### Finding the biaxial strain in the (11-20) plane that gives InP (wurtzite) a chosen density

The aim is to find the biaxial strain in the (11-20) plane at which InP (wurtzite) has a density of 4.905 g/cm³, within 0.008 g/cm³. The runs use PET-OMat-S+D3(BJ) in UPET. Calculations are available only at -3, -2, -1 and 0 %.

A first calculation at 0 % yields 4.736 g/cm³. The result so far was too low. Since stretching a crystal usually lowers its density, the next run used −1 %. It gave 4.793 g/cm³. A straight line through the last two runs reaches the target at about −3.0 %. The nearest available setting is −3 %. It gives 4.901 g/cm³. The value is within the tolerance of the target, so the search stopped.

All runs are given in the following table. They appear in the order in which they were made.

| strain (%) | density (g/cm³) |
|---|---|
| 0 | 4.736 |
| −1 | 4.793 |
| −3 | 4.901 |